Question: which of 13 crystals of two elements reaches a density of 4.91 g/cm³, within 0.30 g/cm³? I answer it one calculation at a time, with RPBE+D4 in VASP.

The mean atomic mass of each candidate is already known:

| candidate | structure | mean atomic mass (u) |
|---|---|---|
| InPd | CsCl type | 110.6 |
| PbS | CsCl type | 119.6 |
| TaSe2 | CdI2 type | 113.0 |
| GaF | zinc blende | 44.4 |
| NaCl | rock salt | 29.2 |
| InP | rock salt | 72.9 |
| TaS2 | CdI2 type | 81.7 |
| BN | zinc blende | 12.4 |
| LiF | CsCl type | 13.0 |
| TaC | rock salt | 96.5 |
| CdS | wurtzite | 72.2 |
| TiC | rock salt | 29.9 |
| ScF3 | ReO3 type | 25.5 |

I rely on a trend seen in earlier results for crystals of two elements: a higher mean atomic mass usually means a higher density. GaF comes first. It gives 3.27 g/cm³. Below target. The next choice is InP, with a higher mean atomic mass of 72.9 u, giving 6.00 g/cm³. A straight line through the last two results puts the target at a mean atomic mass of about 61.5 u. Of those left, CdS comes nearest, at 72.2 u. It gives 4.76 g/cm³. That is the crystal sought. I needed three runs to find it.